We want the strain along [0001] under uniaxial stress at which the phonon-limited electron mobility at 300 K of GaN (wurtzite) comes to 1792.6 cm²/(V s), give or take 20.0 cm²/(V s), and we are finding it with PBEsol in Quantum ESPRESSO 7.5. For the mobility, the bands were fitted to HSE06 in VASP, and the electron–phonon couplings come from a GGA in Quantum ESPRESSO. For now, the set of settings we can run is limited to -1.6, -0.8, 0, +0.8 and +1.6 %.

The first run, at 0 %, gives 1599.7 cm²/(V s). Since the value is too low and one run can't show the direction, we checked -1.6 % as well, which gives 1460.9 cm²/(V s).

From the last two points, a straight line hits the target at roughly +2.22 %. The closest setting on offer is +1.6 %, with a result of 1779.7 cm²/(V s). With that inside the tolerance, we can stop. The search used three runs altogether.

The runs above are summed up in the table that follows, in the order we ran them.

```
strain (%),electron mobility at 300 K (cm²/(V s))
0,1599.7
-1.6,1460.9
1.6,1779.7
```